### Finding a crystal with a set Young's modulus among crystals of four elements

Which of 13 crystals of four elements has a Young's modulus of 212 GPa, within 9 GPa? Candidates are calculated one at a time, using SevenNet-l3i5 in SevenNet.

The volume per atom of every candidate is known from earlier calculations. It is listed below.

```
candidate,structure,volume per atom (Å³)
AlTlCdTe4,I-4,35.712
CaHf2SnO6,P4/mmm,14.014
CaZrNi2Sb2,R3m,20.664
InCuAgSn,Pmn2_1,21.015
VAlCd4O8,P2/m,12.025
ScAlGaN3,Cmcm,10.079
LaTiBiO6,P312,14.743
Sr2NbRuO6,P4/mmm,13.179
Na4CaCS,P-6m2,21.594
AlGa4InN6,Cm,12.177
BeCd2Se2S,I-4m2,24.203
Hf2NbAlN4,I-4m2,10.980
Ba3Na3Bi2P,P-6,34.667
```

Earlier results cover crystals of four elements. In these, the Young's modulus is mostly lower where the volume per atom is larger. The search uses this as a guide. First up: BeCd2Se2S, with a calculated Young's modulus of 52 GPa. The result falls short of the target. So the search moves to a smaller volume per atom, picking ScAlGaN3 (10.079 Å³). The result is 311 GPa. Linear estimate for the volume per atom: about 15.478 Å³. Nearest remaining candidate: LaTiBiO6, at 14.743 Å³. Result: 114 GPa. The linear estimate calls for a volume per atom near 12.423 Å³. The closest remaining candidate is AlGa4InN6, with 12.177 Å³. The result is 220 GPa. This is the crystal sought. The search ends after four runs.